### Electronic permittivity among crystals that contain indium

Which of 12 crystals that contain indium has an electronic permittivity of 7.008, within a tolerance of 0.200? To answer this, the electronic permittivity is computed for each candidate in turn with r2SCAN in the unnamed plane-wave code. The table below lists the band gap of every candidate, taken from earlier calculations.

```
candidate    structure  band gap (eV)
AlGa3In2N6        P31m           1.66
AlIn3O6             R3           2.44
Ga2InAg3S6        C2/m           1.40
YAlInN3           P3m1           2.00
AlGaIn2AsP3       Pmm2           1.47
InI3O9            P6_3           4.08
Li2AlInSeS3         P1           3.22
YSc3InN5           R3m           0.88
InTlTeS4           I-4           1.33
Al2Ga3InP6          C2           1.88
LuYIn2O6          Imm2           2.66
YScIn2N4          R-3m           2.38
```

Prior results for crystals that contain indium suggest that the electronic permittivity is mostly lower where the band gap is larger, and the search makes use of this relation.

The first calculation concerns AlIn3O6 and yields an electronic permittivity of 4.131. The value lies below the target. The next candidate is therefore Ga2InAg3S6, with a smaller band gap of 1.40 eV, and its calculation yields 7.004. Accordingly, this is the crystal sought, and no further candidates need to be examined.